This search looks for the share of Cd replaced by Zn at which CdTe (zinc blende) reaches a maximum zone-centre vibration frequency of 148.5 cm⁻¹, within 2.0 cm⁻¹. I ran the calculations with PET-OMAD-S in UPET. My runs are restricted to a fixed set of settings, namely 0, 25, 50, 75 and 100 %.

The first run, at 25 %, gave 168.2 cm⁻¹. With the value too high and only one run done, I chose 50 % as a probe. It gave 173.5 cm⁻¹. Since the value moved away from the target, I went to 0 % on the opposite side and obtained 148.1 cm⁻¹. The result lies within the tolerance of the target, so no further runs are needed. The exact target of 148.5 cm⁻¹ corresponds to roughly 0.5 %, interpolated between the runs.